## Tuning the electron affinity of SnO2 (P4_2/mnm) through the thickness of a film with (100) faces

The aim here is to find the thickness of a film with (100) faces at which SnO2 (P4_2/mnm) has an electron affinity of 6.83 eV, to within 0.02 eV, using LDA in VASP 6.6.1. We used crystal structures relaxed earlier with PBEsol. The choice is restricted to the settings 4.8, 7.2, 9.5 and 11.9 Å, since runs are possible at these values only.

At 11.9 Å, the starting point, the result is 6.91 eV. Next came 9.5 Å, which gave 6.82 eV. It was chosen because the first run, made at the outermost setting, had produced a value that was too high, leaving only the settings on one side. This meets the tolerance, and the search ends here, having taken two runs in total.